To find out at which strain along [001] under uniaxial stress the volume per atom of Sn4Se5S3 (Cm) equals 24.430 Å³ to within 0.050 Å³, a series of PBE+D3(BJ) calculations was run in VASP. Only the settings 0, +1.5, +3 and +4.5 % were available for the runs.

Starting at +1.5 %, the calculation returns 24.751 Å³.

Physics gives a clear hint here: stretching a crystal usually gives it more volume. With the value too high, the next setting to try was 0 %, and it produced 24.462 Å³. This is close enough to the target of 24.430 Å³, so the search ended after two runs.